Which of 11 crystals of space group Imm2 that contain sulfur has a minimum direct gap of 0.907 eV, within 0.090 eV? We calculate the minimum direct gap one candidate at a time with r2SCAN in the unnamed plane-wave code. Earlier calculations give the formation energy of each candidate:

```
candidate   formation energy (eV/atom)
Mg2ZnCd2S5                       −1.19
Cu2GeTeS2                        −0.31
Cd2HgSeS2                        −0.61
Al2Se2S                          −1.09
Mg2Zn2CdS5                       −1.22
Ag2GeTeS2                        −0.24
MgCd2SeS2                        −1.06
Ba3In2S3O3                       −1.92
CdHg2S3                          −0.42
ZnCd2SeS2                        −0.84
Cd3TeSeS                         −0.69
```

Among crystals of space group Imm2 that contain sulfur, previous calculations indicate that those with a higher formation energy tend to have a smaller minimum direct gap. The search uses this trend.

1. For ZnCd2SeS2, the first candidate, the minimum direct gap comes out as 1.583 eV.
2. The value is too high. Next comes CdHg2S3, with a higher formation energy of −0.42 eV/atom, giving 0.337 eV.
3. A linear estimate from the last two results places the target near a formation energy of −0.61 eV/atom. The closest remaining candidate, Cd2HgSeS2 at −0.61 eV/atom, yields 0.673 eV.
4. The last two results, joined by a straight line, point to a formation energy of roughly −0.74 eV/atom. Cd3TeSeS, with −0.69 eV/atom, is nearest among those left and returns 0.957 eV.

With the target of 0.907 eV met, this crystal is the one sought, found after four runs.